### Locating a target ionisation energy among films that contain oxygen

For a set of 12 films that contain oxygen, a candidate with an ionisation energy of 8.79 eV, within 0.10 eV, was sought. The calculations were performed with VASP and HSE03, one candidate at a time. The structures used here were obtained from a preceding relaxation with PBE. Below, the band gap known from earlier calculations is tabulated for each of the candidates.

```
candidate        crystal structure                    film  band gap (eV)
SiO2(010)                   Pna2_1                  14.3 Å           5.16
Be3Se2O(11-20)                   –  11 Å, O at the surface           3.94
ZrO2(100)                 P4_2/nmc                   5.4 Å           3.85
HfO2(010)                   P2_1/c                   7.8 Å           2.83
Zr3Hf2O10(100)                   –  9 Å, Hf at the surface           4.24
SiGeN2O(010)                    Cm                   6.0 Å           2.85
HfTiO4(100)                  I-4m2                   7.8 Å           4.24
ZrTiO4(010)               P2_12_12                  12.8 Å           4.00
TiO2(010)                     Pnma                   3.8 Å           4.84
TeO2(010)               P2_12_12_1                  10.2 Å           3.80
BaCeO2F2(11-20)                R3m                   4.1 Å           3.61
Cu2O(111)                    Pn-3m                   7.5 Å           1.62
```

Candidates were selected with the help of earlier results for films that contain oxygen, which show that a larger band gap mostly coincides with a higher ionisation energy.

The calculation for ZrTiO4(010), chosen as the first candidate, yielded 7.51 eV. The result lay below the target. Accordingly, a candidate with a larger band gap was selected, namely SiO2(010) (5.16 eV), which gave 9.12 eV. A straight line through the last two results put the target at a band gap of about 4.92 eV. Of the candidates left, TiO2(010) came nearest, at 4.84 eV, and gave 8.74 eV. This crystal matches the target of 8.79 eV within the tolerance and was accordingly taken as the result of the search.